Find the pressure for which the mean nearest-neighbour distance of TiN (rock salt) is 2.1194 Å, to within 0.0005 Å. The mean nearest-neighbour distance comes from SevenNet-0 calculations in SevenNet. The available settings are 0, 1.5, 3 and 4.5 GPa. There are no runs at any other setting.

We start at 0 GPa. That gives 2.1266 Å.

We know that pressure usually brings the atoms closer together. With the current value too high, that points to 3 GPa, and the run there gives 2.1195 Å. That is close enough to 2.1194 Å, within the tolerance, so the search ends after two runs.